## Biaxial strain in the (0001) plane as a handle on the mean nearest-neighbour distance of Si3N4 (P31c)

In this exercise, the biaxial strain in the (0001) plane is varied until the mean nearest-neighbour distance of Si3N4 (P31c) lies within 0.0010 Å of 1.7374 Å. The mean nearest-neighbour distance is calculated with PBEsol in GPAW 26.7.0. Keep in mind that calculations are possible at 0, +1, +2 and +3 % only.

At +2 %, the first run gives 1.7495 Å. So far the result is too high, and it is known that stretching a crystal usually moves its atoms apart. The search therefore continues with +1 % and obtains 1.7429 Å. The last two runs, joined by a straight line, point to about +0.2 %. At 0 %, the nearest setting available, the result is 1.7369 Å. That is close enough to 1.7374 Å to lie within the tolerance, so the search stops after three runs.